We search among 8 films that contain antimony for one with an ionisation energy of 5.1 eV within 0.1 eV, computing one candidate after the other with PBE in Quantum ESPRESSO 7.5.

For each candidate, the table gives the band gap known from earlier calculations.

```
candidate           crystal structure    film  band gap (eV)
BaCdSbF(100)                   P4/nmm   7.0 Å           0.47
Al3Ga2Sb4As(11-20)                R3m   4.3 Å           1.35
Ga5Sb4As(100)                    Imm2   4.3 Å           1.01
Sb2Te2Se(010)                      Cm   8.4 Å           0.92
Al2Ga3Sb2As3(100)               I-4m2   8.4 Å           0.72
Ga2SbP(11-20)                    P3m1   4.1 Å           1.56
AlGaIn2Sb4(11-20)                 R3m  11.4 Å           0.56
B3SbP2(11-20)                    P3m1   6.8 Å           0.27
```

Earlier results on films that contain antimony guide the search. In that group, crystals whose band gap is larger mostly have a higher ionisation energy.

1. BaCdSbF(100) comes first. Its ionisation energy is 3.2 eV.
2. Too low, so we turn to a larger band gap and pick Ga2SbP(11-20) (1.56 eV). The result is 5.3 eV.
3. A linear estimate from the last two results suggests a band gap of roughly 1.46 eV. The closest remaining candidate is Al3Ga2Sb4As(11-20) (1.35 eV), which yields 5.1 eV.

With this the target 5.1 eV is reached, and this crystal is our answer. The search uses three runs.